# Tuning Na2Se (antifluorite) to a chosen minimum direct gap by varying the biaxial strain in the (001) plane

This search asks which biaxial strain in the (001) plane gives Na2Se (antifluorite) a minimum direct gap of 2.61 eV, within 0.01 eV. The calculations are done with r2SCAN+D3(BJ) in GPAW 26.7.0. Runs can be done at 0, +1, +2 and +3 %, but not at any setting in between or beyond.

A first calculation at +1 % yields 2.68 eV. The value is above the target, but one run alone cannot tell us which way to move. A second run at 0 % gives 2.74 eV.

A linear estimate from the last two runs points to about +2.2 %. We use +2 %, the nearest setting we can run, and obtain 2.61 eV. That meets the target of 2.61 eV. The search is complete after three runs.